## On the pressure needed for a given elastic constant C11 in BaO (rock salt)

Which pressure gives BaO (rock salt) an elastic constant C11 of 188 GPa, within 3 GPa, is determined here by calculations with PBEsol in VASP 6.6.1. Runs could be performed at 0, 1.5, 3 and 6 GPa and at no other settings.

To begin with, a run at 1.5 GPa gives 150 GPa. Since the value is too low and a single run gives no direction, a second one follows at 3 GPa, yielding 164 GPa. Drawing a straight line through the last two results puts the target near 5.6 GPa, so the next run is at 6 GPa, the closest setting available. It gives 190 GPa. The result falls within the tolerance, which concluded the search.